Which of 9 crystals that contain zinc has a formation energy of -1.60 eV/atom, within 0.07 eV/atom? We calculate the formation energy for one candidate at a time with PBE in Quantum ESPRESSO 7.5. The volume per atom of every candidate is known from earlier calculations. The table lists them.

| candidate | structure | volume per atom (Å³) |
|---|---|---|
| ZnCd3O4 | Pm-3m | 12.906 |
| ZnAl | R-3m | 15.862 |
| ZnAl | Cm | 15.864 |
| Mn4ZnO8 | C2/m | 11.354 |
| MgZn4O5 | R3m | 12.295 |
| LiZn2InSe4 | I-42m | 25.046 |
| Li2ZnSiGeO6 | P2 | 13.703 |
| Zr4ZnAg | Cmmm | 21.025 |
| CaZn3Se4 | Amm2 | 27.659 |

Earlier results for crystals that contain zinc link the two properties: a larger volume per atom usually means a higher formation energy. We use this to choose. We start with Zr4ZnAg, which gives -0.13 eV/atom. Since the value is too high, the next candidate has a smaller volume per atom. That is Mn4ZnO8, with 11.354 Å³. Its result is -1.59 eV/atom. This crystal fits. No further candidate is needed.